Sought: a crystal among 15 crystals of space group Pnnm with a formation energy of −2.369 eV/atom, to within 0.090 eV/atom. Calculations use PBE+U in VASP 6.6.1, one candidate after another. From earlier calculations, the volume per atom of every candidate is already known.

| candidate | volume per atom (Å³) |
|---|---|
| EuRe4Ge2 | 17.89 |
| Sr2EuAu8Sn3 | 23.88 |
| Rb2Ni6O7 | 12.98 |
| Na4Al2CoO6 | 15.19 |
| MgNi2B2O6 | 9.39 |
| V3InO8 | 13.52 |
| V2MnBe2O6 | 9.96 |
| K2Zn4Co2O7 | 13.66 |
| GdFe2Ru2Ge2 | 15.59 |
| Gd3Au7Pt4 | 20.74 |
| Li4MnB2O6 | 9.59 |
| Cs3TmFe2O6 | 21.27 |
| K2Fe6O7 | 14.33 |
| NaCoS2O8 | 13.23 |
| SrGd2Tl2P4 | 27.79 |

Earlier results for crystals of space group Pnnm show that those with a larger volume per atom mostly have a higher formation energy, and this guides the choice.

The search starts with SrGd2Tl2P4, which gives −0.797 eV/atom. That lies above the target. Choosing a smaller volume per atom leads to GdFe2Ru2Ge2, at 15.59 Å³, which gives −0.348 eV/atom. The result for GdFe2Ru2Ge2 moved away from the target, against the rule of thumb, so volume per atom is not all that counts. The search goes on. Since the value is too high, MgNi2B2O6 follows, with its smaller volume per atom of 9.39 Å³. The result is −2.333 eV/atom. This crystal is the one that was looked for, so the search ends here.